**Finding the shear strain ε_xz at which ZnS (wurtzite) reaches a target energy above the undeformed crystal**

We sought the shear strain ε_xz at which the energy above the undeformed crystal of ZnS (wurtzite) reaches 1.2 meV/atom, within 0.1 meV/atom, using PBE calculations in the unnamed plane-wave code. Within this study, runs can be made at +0.33, +0.67, +1, +1.33, +1.67 and +2 % and at no other setting.

Starting from +0.67 %, we obtain 0.3 meV/atom. At this stage the result was too low. It is known that the energy rises as the crystal is deformed further, so +1.33 % was chosen next, giving 1.2 meV/atom. Since this result is within the tolerance, no further runs were needed. In total, the search took two runs.